### Screening films with (110) faces that contain nickel for a given density of states near the Fermi level

Calculations with LDA in CP2K 2026.2 search 10 films with (110) faces that contain nickel for a density of states near the Fermi level of 0.469 states/eV per atom, within 0.020 states/eV per atom. One candidate is calculated at a time.

The following table shows the mean nearest-neighbour distance for each candidate, taken from earlier calculations.

| candidate | crystal structure | film | mean nearest-neighbour distance (Å) |
|---|---|---|---|
| Al5Ni2(110) | – | 10 Å, Ni at the surface | 2.37 |
| CoNiSi4(110) | I4_1/amd | 7.6 Å | 2.28 |
| VNi2(110) | Immm | 10.2 Å | 2.41 |
| AlNi(110) | – | 12 Å, Al at the surface | 2.41 |
| NiSi(110) | Pmmn | 11.0 Å | 2.28 |
| NiSn(110) | Pnma | 9.6 Å | 2.46 |
| Al2Ni3Cu(110) | – | 12 Å, Cu at the surface | 2.38 |
| Al2Ni3Si(110) | – | 12 Å, Si at the surface | 2.39 |
| MgNi(110) | CsCl type | 10.6 Å | 2.53 |
| CoNiMo2(110) | Pmmm | 8.6 Å | 2.50 |

Among films with (110) faces that contain nickel, a larger mean nearest-neighbour distance mostly goes with a higher density of states near the Fermi level, according to earlier results. The search made use of this.

The search starts with CoNiMo2(110). The result is 0.956 states/eV per atom. The result is too high. The next crystal, CoNiSi4(110), has a smaller mean nearest-neighbour distance of 2.28 Å. It yields 0.371 states/eV per atom. This falls short of the target. Al2Ni3Cu(110) is chosen next, since its mean nearest-neighbour distance of 2.38 Å is larger. The result is 0.516 states/eV per atom. A straight line through the last two results puts the target at a mean nearest-neighbour distance of about 2.35 Å. Of the remaining candidates, Al5Ni2(110) comes nearest, with 2.37 Å. It gives 0.487 states/eV per atom. The crystal meets the condition. The search took four runs.